**Effective hole mass among crystals of space group Pm that contain sulfur**

Given 11 crystals of space group Pm that contain sulfur, we look for one whose effective hole mass equals 0.44 mₑ within 0.03 mₑ, calculating candidates one by one with PBEsol in VASP 6.6.1.

From earlier calculations, the candidates have the following minimum direct gap:

```
candidate     minimum direct gap (eV)
ZnPb3SeS3                        1.26
ZnSnS2                           1.31
Sr2SeSO6                         3.73
MgZn3S4                          2.30
Mg3Zn5S8                         2.48
MgZn4Hg3S8                       0.68
Tl2S3N2O3                        0.99
K2Y2S3O                          2.19
Zn6Te3Se2S                       0.90
Mg2BeCd2HgS6                     1.58
Cd2Pb6Se5S3                      0.41
```

Among crystals of space group Pm that contain sulfur, a larger minimum direct gap mostly goes with a larger effective hole mass, according to earlier results. The search uses this rule.

We begin with K2Y2S3O and obtain 0.63 mₑ. This result is too high. A crystal with a smaller minimum direct gap is tried next. That is Mg2BeCd2HgS6, with a minimum direct gap of 1.58 eV. It gives 0.46 mₑ. The result meets the target of 0.44 mₑ, so this is the crystal that was looked for.